The task is to find, among 12 crystals of four elements, a crystal with a formation energy of −2.86 eV/atom to within 0.10 eV/atom. Each candidate is calculated in turn with LDA in Quantum ESPRESSO 7.5.

The table below gives the volume per atom of each candidate, taken from earlier calculations.

| candidate | volume per atom (Å³) |
|---|---|
| Al3Ga3Sb5P (P3m1) | 26.55 |
| ScNbCo2Sb2 (R3m) | 17.00 |
| Mg2GePBr3 (P4/mmm) | 22.23 |
| AlGa3SbP3 (Pmm2) | 21.51 |
| Zr3Hf3C2N2 (R3) | 13.98 |
| Zr2HfTiN4 (Pmm2) | 10.91 |
| Ba2TaAlO6 (Fm-3m) | 12.28 |
| Y2ScAlN4 (R-3m) | 11.73 |
| Zn3Cd2Se2S3 (R3m) | 21.81 |
| Zn2GeSe2S2 (P-42m) | 21.28 |
| La2GaBO6 (Fm-3m) | 9.96 |
| Ga4TeSeS2 (P3m1) | 23.10 |

The choice of candidates was guided by earlier results for crystals of four elements, in which a larger volume per atom mostly came with a higher formation energy.

Starting with AlGa3SbP3, the calculated formation energy is −0.32 eV/atom.

The value exceeds the target, so the next candidate has a smaller volume per atom. This is Zr2HfTiN4, with 10.91 Å³, and it gives −2.16 eV/atom.

The result is above the target, so La2GaBO6, with a smaller volume per atom of 9.96 Å³, is calculated next and gives −2.88 eV/atom.

This crystal therefore meets the target of −2.86 eV/atom, which completes the search after three runs.